Finding the strain along [0001] under uniaxial stress that gives Ru (hcp) a set transverse strain

Task: find the strain along [0001] under uniaxial stress at which Ru (hcp) has a transverse strain of 0.3 % ± 0.1 %, using r2SCAN in the unnamed code. Only -2, -1, +1 and +2 % are available as settings for the runs.

The run at +2 % comes first and returns -0.4 %. The current result is too low. Because a crystal that is stretched in one direction usually shrinks across it, the step goes to +1 %. It gives -0.2 %. The step was in the right direction but fell short. Continuing to -2 % gives 0.5 %. The linear estimate from the last two runs is about -1.1 %, so the next run is at -1 %, the closest available setting: 0.2 %. That meets the target 0.3 % within the tolerance. Search complete after four runs.